In this example we search among 9 crystals that contain nitrogen. The goal is a band gap of 3.475 eV, within 0.100 eV. We run HSE06@PBE calculations in GPAW, one candidate after another. The crystal structures were relaxed before these calculations. This was done with another method, PBEsol.

The mean atomic mass does not need to be calculated. The table below gives it for every candidate.

| candidate | structure | mean atomic mass (u) |
|---|---|---|
| MgBe2N2 | P-3m1 | 14 |
| GaInN2 | Pmn2_1 | 53 |
| YInN2 | Cmmm | 58 |
| TaNb3N4O4 | Cm | 48 |
| AlInB4N6 | Cm | 22 |
| ZnSnN2 | R-3m | 53 |
| Si3N2O3 | Cmc2_1 | 20 |
| Ga3AlN4 | Amm2 | 37 |
| Ge2SiN4 | Imma | 33 |

Earlier results for crystals that contain nitrogen show a trend. Those with a higher mean atomic mass mostly have a smaller band gap. We use this to guide our choice. Our first choice is TaNb3N4O4. For it we obtain 3.142 eV. The target is higher than this. We move to a crystal with a lower mean atomic mass. That is Ga3AlN4, at 37 u. The result is 3.538 eV. Here we have found the crystal we were looking for. No more candidates need checking.